Adjusting the biaxial strain in the (001) plane to obtain a chosen in-plane stress for ScTaPb2O6 (Pmm2)

At which biaxial strain in the (001) plane does the in-plane stress of ScTaPb2O6 (Pmm2) come to 1.8 GPa, within 0.3 GPa? This is determined here by calculations with PBEsol, carried out in CP2K 2026.2. Only the settings -1, -0.5, +0.5 and +1 % were available for the runs.

A first calculation at -1 % returns -2.5 GPa. At this point the result is too low. It is known that more stretching needs more tensile stress. This points the search toward +0.5 %, where the value is 1.3 GPa.

Moving on in the same direction, the next run at +1 % yields 2.7 GPa, as the previous step was not large enough. Both neighbouring settings, +0.5 % and +1 %, miss the tolerance, although the target of 1.8 GPa lies between their results. The search therefore reports +0.5 % as the closest, with 1.3 GPa. Interpolating linearly between the two results gives an estimate of about +0.68 %.